### Screening crystals that contain sodium for a given formation energy

The question was which of these 11 crystals that contain sodium reaches a formation energy of −0.68 eV/atom, give or take 0.07 eV/atom. I worked through them one by one with PBEsol in the unnamed code.

The mean atomic mass is already known for every candidate, and I list it below.

| candidate | structure | mean atomic mass (u) |
|---|---|---|
| Na3VTe4 | P-43m | 78.8 |
| KNaAl2Te4 | I422 | 78.3 |
| K2Na2I2O | I4/mmm | 56.3 |
| Na4Ag5P3 | P-1 | 60.4 |
| RbNaCuBr4 | I-4m2 | 70.2 |
| NaSiSn | P4/nmm | 56.6 |
| NaSbO3 | R-3 | 38.5 |
| NaYAu5Ir5 | Cmm2 | 171.5 |
| Na2TaNbO6 | R3 | 41.6 |
| NaAuO | Cmme | 78.7 |
| NaLiS2 | P3m1 | 23.5 |

I chose with one rule in mind: for crystals that contain sodium, earlier results show the mean atomic mass and the formation energy mostly rise together, so a higher mean atomic mass points to a higher formation energy.

First up was K2Na2I2O, at −1.34 eV/atom.

That was too low. I tried Na3VTe4 next, with a mean atomic mass of 78.8 u, which is higher, and found −0.45 eV/atom.

From a linear estimate based on the last two results, the target should be near a mean atomic mass of 73.0 u. The closest remaining candidate is RbNaCuBr4, at 70.2 u, which gave −1.04 eV/atom.

As the last result was too low, the search moved to a higher mean atomic mass and took NaAuO (78.7 u), giving −0.72 eV/atom.

That makes this the crystal I was after, matching −0.68 eV/atom closely enough.